The aim is to find, among 15 crystals that contain lanthanum, one with a maximum zone-centre phonon frequency without LO shift of 199.5 cm⁻¹, within a tolerance of 30.0 cm⁻¹. The calculations use r2SCAN+D3(BJ)-ATM in the unnamed plane-wave code and are done one candidate at a time.

We already have the volume per atom of every candidate from earlier calculations. These values are:

| candidate | structure | volume per atom (Å³) |
|---|---|---|
| Sr2LaNbO6 | Fm-3m | 15.84 |
| LaScAl2O6 | P4/mmm | 10.07 |
| LaLuSc2O6 | R3 | 12.95 |
| La4Te3N2 | Pnnm | 29.89 |
| LaAgO2 | P6_3/mmc | 19.30 |
| La4S3N2 | Pnnm | 23.43 |
| La4N2O3 | Pnnm | 17.38 |
| KLaZnH6 | P3m1 | 11.03 |
| LaAl2BiO6 | P4/mmm | 10.66 |
| La2Si2O7 | P2_1/m | 14.70 |
| LaLuSe3 | Pnma | 27.13 |
| La4Se3N2 | Pnnm | 25.77 |
| Li3LaBi2 | P-3m1 | 24.08 |
| KLaHf2O6 | P4/mmm | 13.76 |
| La6MgAl | P4/mmm | 31.71 |

Among crystals that contain lanthanum, a larger volume per atom has mostly gone with a lower maximum zone-centre phonon frequency without LO shift in earlier results. We use this to pick the next candidate.

Starting with KLaZnH6, we obtain 1353.5 cm⁻¹. The value is too high, which points to a larger volume per atom. The next choice, La6MgAl at 31.71 Å³, yields 187.6 cm⁻¹. This is the crystal we were looking for, and the search ends here.